Screening crystals of space group R3m for a target elastic constant C12

Which of 10 crystals of space group R3m has an elastic constant C12 of 45 GPa (tolerance 1 GPa)? Candidates are evaluated sequentially with r2SCAN in GPAW. From earlier calculations, the candidates have the following volumes per atom:

```
candidate,volume per atom (Å³)
AlCdAsSe,25.38
Cd2TeSe,31.77
NbCu3Te3Se,25.59
NbAg3Te3Se,32.14
GaAlSb2,29.05
Li3NbTe3Se,35.11
NbAu3Te3Se,30.24
GaAlAs2,22.93
ZnAlPSe,21.45
Hg2TeSe,32.60
```

For crystals of space group R3m, a lower elastic constant C12 is mostly found together with a larger volume per atom, according to earlier results. Candidates are chosen accordingly.

1. The first candidate, Cd2TeSe, gives an elastic constant C12 of 35 GPa.
2. The result is too low. Next is a crystal with a smaller volume per atom: GaAlSb2, with 29.05 Å³. It gives 33 GPa.
3. GaAlSb2 departs from the assumed trend, so factors other than volume per atom also contribute. The search continues. As the last result was too low, the search moved to a smaller volume per atom and took AlCdAsSe (25.38 Å³), giving 41 GPa.
4. A straight line through the last two results places the target at a volume per atom of about 23.54 Å³. The closest remaining candidate is GaAlAs2 (22.93 Å³), which gives 45 GPa.

This crystal meets the criterion. The search ends after four runs.